Which of 14 crystals that contain hafnium has a mean nearest-neighbour distance of 2.75 Å, within 0.02 Å? The mean nearest-neighbour distance is calculated with SevenNet-l3i5 in SevenNet, one candidate at a time. The following table lists the mean atomic mass of each candidate, which is already available.

```
candidate       structure  mean atomic mass (u)
HfCdO3                R32                    68
BaCaHf2O6            Amm2                    63
HfZn2         cubic Laves                   103
ZrHfNb2O8            Pmm2                    49
Zr3Hf3Ti2O16           C2                    48
HfTi2Pb3O9           Pmm2                    69
HfTaCN               P3m1                    96
Zr2HfTiS4O4            C2                    50
Hf4Cr3N7             C2/m                    69
HfGeN2O                Cc                    59
HfSi2SnO8             P-4                    40
HfWO4                  Pc                    71
HfSiSnO6               P2                    47
ZrHfTi2VN5           Imm2                    49
```

Among crystals that contain hafnium, a higher mean atomic mass has mostly gone with a larger mean nearest-neighbour distance in earlier results, and the search uses this as a guide. We start with ZrHfNb2O8, which gives 2.19 Å. Being below the target, this calls for a higher mean atomic mass. HfTaCN, at 96 u, gives 2.25 Å. This lies below the target. With its higher mean atomic mass of 103 u, HfZn2 is calculated next and gives 2.75 Å. This crystal satisfies the tolerance and is the one looked for, and the search concludes after three runs.